### Biaxial strain in the (11-20) plane and the volume per atom of Ge (P6_3/mmc)

The task is to find the biaxial strain in the (11-20) plane at which Ge (P6_3/mmc) has a volume per atom of 24.458 Å³, to within 0.080 Å³. Calculations with LDA, run in SIESTA, are used for this. The admissible settings are 0, +1.5, +3 and +4.5 %, and no values between them are computed.

We begin at 0 %, which yields 22.759 Å³. The current value is too low, and stretching a crystal usually gives it more volume. Accordingly, +1.5 % is chosen next. It gives 23.300 Å³. The last two results, joined by a straight line, meet the target at about +4.7 %. At +4.5 %, the available setting closest to this, the result is 24.441 Å³. Since this value is within the tolerance, no further run is needed. In total, the search took three runs.

The following table gives the runs in the sequence in which they were carried out.

```
strain (%),volume per atom (Å³)
0,22.759
1.5,23.300
4.5,24.441
```